Crystal selection by maximum zone-centre phonon frequency without LO shift among crystals of space group Cm

Using UPET 0.3.1 and PET-OMAD-S, the maximum zone-centre phonon frequency without LO shift is calculated for candidates from a set of 13 crystals of space group Cm, one at a time, until a value within 20.00 cm⁻¹ of 824.50 cm⁻¹ is found.

Candidates and their known mean atomic mass:

```
candidate,mean atomic mass (u)
SiGeSnN4,39.4
Tl2CdSnSb4,140.9
Nb2MoSi4Ge2,59.9
Al4Te2SeS,59.3
Cd6HgTe6Se,122.8
WMoSi2Ge2,80.2
Y2GaN3,48.3
TaNbMo4P6,70.3
TaW2Si3,105.5
Ca2Ge2Te3Se3,84.5
YGa4InN6,47.2
Ba2Li2Cd3Sn3,98.2
Zr3HfC2N2,63.0
```

Earlier results for crystals of space group Cm show that those with a higher mean atomic mass mostly have a lower maximum zone-centre phonon frequency without LO shift. This guides the choice of candidates.

For Cd6HgTe6Se, the first crystal calculated, the maximum zone-centre phonon frequency without LO shift comes out as 173.54 cm⁻¹. Since the value falls short of the target, the search moves to a lower mean atomic mass. SiGeSnN4, at 39.4 u, gives 820.66 cm⁻¹. This crystal meets the criterion, which concludes the search.